## Finding the pressure that gives TaB2 (P6/mmm) a chosen c-axis Drude plasma energy

The goal is a c-axis Drude plasma energy of 9.30 eV for TaB2 (P6/mmm), with a tolerance of 0.01 eV. We vary the pressure and calculate each case with PBE in Quantum ESPRESSO. The available settings are limited to 0, 2, 4 and 6 GPa. Other settings cannot be computed.

A first calculation at 2 GPa gives 9.35 eV. Too high. Since one run gives no direction, the next run is at 4 GPa, and it yields 9.37 eV. We moved in the wrong direction. So the next run goes to the other side, to 0 GPa, which gives 9.31 eV. This meets the target of 9.30 eV within the tolerance. The search took three runs.